## Search over shear strain between [100] and [001] for the target mean nearest-neighbour distance of Pb4As (I4/mmm)

For Pb4As (I4/mmm), we vary the shear strain between [100] and [001] and calculate the mean nearest-neighbour distance with PBE in Quantum ESPRESSO until it meets 3.2432 Å, within 0.0010 Å. For this question, the workflow performs runs at 0, +1.5, +3 and +4.5 % and at no intermediate setting.

Starting at 0 %, the calculation gives 3.2552 Å. Because the first run already sits at an extreme setting and its value is too high, the search can only move in one direction. The next run takes +3 % and yields 3.2426 Å. This lies within the tolerance of the target, so the search ends here. Interpolating between the runs puts exactly 3.2432 Å at about +2.86 %.